Here we ask which of 13 crystals of space group P-43m comes within 0.5 Å³ of a volume per atom of 31.2 Å³. Calculations with LDA in GPAW 26.7.0 are run for one candidate after another.

The table below lists the mean atomic mass of each candidate, which is already known.

| candidate | mean atomic mass (u) |
|---|---|
| Na2Zn3Te4 | 83.61 |
| NbCu3S4 | 51.47 |
| Si5Ge3 | 44.79 |
| Mg4NiAg3Sb4 | 80.55 |
| Pt4Si3Ge5 | 102.31 |
| NbCu3O4 | 43.44 |
| Ga4SbAs3 | 78.18 |
| Hg4Te3S | 152.15 |
| Ti4H3F5 | 24.12 |
| Sc4NiPd3Sb4 | 87.07 |
| TaCu3Te4 | 110.25 |
| AlGa3Sb4 | 90.40 |
| Ga3InP4 | 55.99 |

We can use what earlier results tell us about crystals of space group P-43m. In these, the ones with a higher mean atomic mass mostly also have a larger volume per atom, and this steers the search.

The search opens with Ga4SbAs3, whose calculated volume per atom is 23.6 Å³.

The result is below the target. We therefore move to a higher mean atomic mass and try TaCu3Te4 (110.25 u), which gives 24.1 Å³.

We are too low, which points to a crystal with a higher mean atomic mass. With 152.15 u, Hg4Te3S fits, and it gives 30.9 Å³.

This is the crystal that meets the target, found after three runs.